This entry searches 14 films with (11-20) faces for an ionisation energy of 5.2 eV, allowing a deviation of 0.1 eV. Each candidate is calculated separately with vdW-DF-cx in SIESTA 5.4.2. These calculations start from structures that had been relaxed with PBE. The band gap of each candidate, known from earlier calculations, is listed in the table below.

\begin{tabular}{lrrr}
\hline
candidate & crystal structure & film & band gap (eV) \\
\hline
InCuO2(11-20) & R-3m & 5.0 Å & 0.311 \\
Ga3AsP2(11-20) & P3m1 & 7.9 Å & 1.196 \\
AlN(11-20) & – & 8 Å, Al at the surface & 2.734 \\
ZnSiN2(11-20) & R3m & 6.1 Å & 1.474 \\
CsRbICl(11-20) & R3m & 7.7 Å & 3.585 \\
MgZn2Te3(11-20) & P3m1 & 8.9 Å & 2.184 \\
Zn2CdHgS4(11-20) & P3m1 & 10.0 Å & 1.671 \\
ZnBe3Te2S2(11-20) & R3m & 3.8 Å & 3.275 \\
GaInN2(11-20) & R3m & 10.2 Å & 0.658 \\
Al4SiC2(11-20) & R-3m & 7.1 Å & 0.281 \\
Al3In2N5(11-20) & – & 8 Å, In at the surface & 0.962 \\
Ga2InAs3(11-20) & P3m1 & 6.3 Å & 0.478 \\
CdHgSeS(11-20) & P3m1 & 8.6 Å & 1.377 \\
BaSrO2(11-20) & R-3m & 5.7 Å & 0.954 \\
\hline
\end{tabular}

Among films with (11-20) faces, a larger band gap has generally gone together with a higher ionisation energy in earlier results, and the search makes use of this.

Al3In2N5(11-20) is calculated first and gives 4.9 eV.

A larger band gap is called for, as the last value was too low. For Ga3AsP2(11-20), with a band gap of 1.196 eV, the calculation gives 5.1 eV.

This crystal therefore meets the requirement, and the search ends.